# Finding a target mean nearest-neighbour distance among crystals that contain aluminium

Using MACE-MPA-0+D3(BJ) in MACE, we calculate the mean nearest-neighbour distance of 9 crystals that contain aluminium one by one until a value of 2.47 Å, within 0.03 Å, is found. The known values of the mean atomic mass for all candidates are collected in the table below.

```
candidate           mean atomic mass (u)
AlGaSe3 (Pmn2_1)                   66.72
AlIn3O6 (R3)                       46.74
Sc4Al3N7 (R-3m)                    25.63
AlGaB2N4 (P-6m2)                   21.79
AlIn2As3 (P3m1)                    80.23
Al6Ga2Te3Se5 (Pm)                  67.44
Al2Ga5InN8 (I-4m2)                 39.34
LaScAl2O6 (Imm2)                   33.38
AlGaIn2Se6 (P-6m2)                 80.02
```

To guide the choice, we rely on earlier results for crystals that contain aluminium: in these, a higher mean atomic mass is mostly found together with a larger mean nearest-neighbour distance. The search opens with AlIn2As3, which gives 2.55 Å. Too high. Following the rule of thumb, we move to a lower mean atomic mass and calculate AlGaIn2Se6 (80.02 u), which gives 2.56 Å. Here the rule of thumb fails, since AlGaIn2Se6 lies further from the target than before. Other factors besides the mean atomic mass play a part, and the search continues. We are above the target, so a crystal with a lower mean atomic mass comes next. For Al6Ga2Te3Se5, with 67.44 u, the value is 2.49 Å. This crystal therefore meets the target of 2.47 Å within the tolerance, and the search ends after three runs.